### The Young's modulus of crystals of space group P2/m: selection of a crystal with the wanted value

The search covers 9 crystals of space group P2/m, with a target Young's modulus of 108 GPa and a tolerance of 9 GPa. Calculations are made with PET-MAD-S 1.6 in UPET, one candidate at a time. Values of mean nearest-neighbour distance already calculated for the candidates are collected in the following table.

```
candidate  mean nearest-neighbour distance (Å)
TaNb5                                   2.8483
NbMo3N4                                 2.1823
Y2ScAlN4                                2.2558
Y2ScInN4                                2.3417
GaAgB4C4                                1.6932
ZrWGe4O8                                1.9662
Y2ScGaN4                                2.2637
Cs5RbBr6                                3.6931
Ti4Si3Ge                                2.6037
```

Among crystals of space group P2/m, a larger mean nearest-neighbour distance has mostly been found together with a lower Young's modulus in earlier calculations, and the search is guided accordingly.

For Y2ScInN4, the first candidate, the Young's modulus comes out as 264 GPa. This is too high, so a crystal with a larger mean nearest-neighbour distance is taken next: Ti4Si3Ge, with 2.6037 Å. It gives 108 GPa. With two runs made in total, this crystal is identified as the one sought.